### Screening crystals of two elements by minimum direct gap

One at a time, 11 crystals of two elements are calculated with HSE06 in VASP until one reaches a minimum direct gap of 2.691 eV, within 0.200 eV. Structures come from a prior relaxation with PBEsol. The candidates and their known mean atomic masses:

```
candidate            mean atomic mass (u)
Be2C (antifluorite)                    10
Cs3Bi (Fm-3m)                         152
In2O3 (C2/m)                           56
Na3Bi (P6_3/mmc)                       69
PtS (P4_2/mmc)                        114
Ge3N4 (Fd-3m)                          39
Si5Ge (Imm2)                           36
Si7Ge5 (P3m1)                          47
TiO2 (P6_422)                          27
HfC (zinc blende)                      95
NaH (P6_3/mmc)                         12
```

In earlier results for crystals of two elements, those with a higher mean atomic mass mostly have a smaller minimum direct gap. The choice of candidate follows this trend.

1. First calculated is Na3Bi: 0.256 eV.
2. This is too low, so the next candidate has a lower mean atomic mass: Be2C, at 10 u. It gives 5.163 eV.
3. A straight line through the last two results puts the target at a mean atomic mass of about 40 u. Of the remaining candidates, Ge3N4 comes nearest, at 39 u, and gives 3.485 eV.
4. Linear estimate: a mean atomic mass of about 53 u. Nearest remaining candidate: In2O3, at 56 u, giving 2.571 eV.

That matches the target of 2.691 eV, so this is the crystal sought. The search ends after four runs.